### Finding the strain along [100] under uniaxial stress that gives BaTiO3 (P4mm) a chosen volume per atom

Here the strain along [100] under uniaxial stress serves as the setting to be tuned. The goal is a volume per atom of 13.08 Å³ for BaTiO3 (P4mm), within 0.01 Å³, as calculated with PET-MAD-S 1.6 in UPET. Each calculation must use one of the settings -1, -0.5, 0, +0.5 and +1 %. Settings outside this list are not available.

The search begins at 0 %, which gives 13.01 Å³.

It is known that stretching a crystal usually gives it more volume. With the current value too low, this fixes the side on which the next setting lies. The run at +1 % gave 13.08 Å³.

With this result, the target of 13.08 Å³ is met within the tolerance. The search is complete.